We search 11 sheets that contain selenium for one with an interlayer binding energy of 0.203 J/m² within 0.010 J/m², calculating the interlayer binding energy with LDA in VASP for one candidate at a time. The table below lists the layer spacing of each candidate from earlier calculations.

<table>
<tr><th>candidate</th><th>form</th><th>layer spacing (Å)</th></tr>
<tr><td>PbSe</td><td>turned 180°, Pb over Pb</td><td>4.231</td></tr>
<tr><td>ZrSeS</td><td>parallel, Se over Se</td><td>5.818</td></tr>
<tr><td>NbSeS</td><td>turned 180°, Se over a hollow</td><td>5.907</td></tr>
<tr><td>MoSe2</td><td>turned 180°, Se over Mo</td><td>6.369</td></tr>
<tr><td>Sb2TeSe2</td><td>turned 180°, Se over Se</td><td>10.575</td></tr>
<tr><td>WSeS</td><td>parallel, S over Se</td><td>6.967</td></tr>
<tr><td>Bi2Te2Se</td><td>parallel, Te over Te</td><td>9.765</td></tr>
<tr><td>PtSe2</td><td>parallel, Se over a deeper Se</td><td>4.855</td></tr>
<tr><td>NbSe2</td><td>turned 180°, Se over Se</td><td>6.730</td></tr>
<tr><td>GaSe</td><td>turned 180°, Se over Se</td><td>8.546</td></tr>
<tr><td>WSe2</td><td>parallel, Se over W</td><td>6.417</td></tr>
</table>

Among sheets that contain selenium, a larger layer spacing mostly goes with a lower interlayer binding energy in earlier results. We use this trend to choose the next candidate. For GaSe, the first candidate, we obtain an interlayer binding energy of 0.066 J/m². This is too low, so we turn to a crystal with a smaller layer spacing: NbSeS, with 5.907 Å, gives 0.340 J/m². The last two results place the target at a layer spacing of about 7.226 Å on a straight line. Nearest among the remaining crystals is WSeS (6.967 Å), which gave 0.081 J/m². The straight line through the last two results meets the target at a layer spacing of about 6.468 Å, so WSe2, with 6.417 Å, comes next. It gives 0.200 J/m². This crystal therefore matches the target of 0.203 J/m², and the search stops after four runs.